This memo records a search for the strain along [111] under uniaxial stress at which SrS (rock salt) reaches a lattice thermal conductivity at 300 K of 14.38 W/(m K), give or take 0.04 W/(m K). All runs use PET-MAD-S 1.6+D3(BJ) in UPET 0.3.1. Only the following settings can be run: -1.2, 0, +1.2 and +2.4 %.

My first setting was +1.2 %, which gives 13.67 W/(m K).
Too low. A single run gives no direction, so I added a run at -1.2 % and got 14.40 W/(m K).
The result is within tolerance of the target, so no further runs are needed. Total: two runs.
By interpolation, the setting for exactly 14.38 W/(m K) is close to -1.13 %.